## Finding the biaxial strain in the (0001) plane that gives GaAlAs2 (P3m1) a chosen volume per atom

In this search, the setting that changes is the biaxial strain in the (0001) plane, and the goal is a volume per atom of 24.2 Å³ for GaAlAs2 (P3m1), within 0.1 Å³. All runs use r2SCAN in VASP. It helps to keep in mind that the calculations cover just 0, +1.2, +2.4 and +3.6 %, and nothing beyond these settings.

We begin at 0 %, which gives 22.8 Å³. The value so far is too low. Since stretching a crystal usually gives it more volume, the next setting to try is +1.2 %, on the side this points to. It gives 23.3 Å³.

Drawing a straight line through the two most recent results points to about +3.4 %. We take the closest setting, +3.6 %, and get 24.2 Å³. This is close enough to the target of 24.2 Å³, so the search stops after three runs.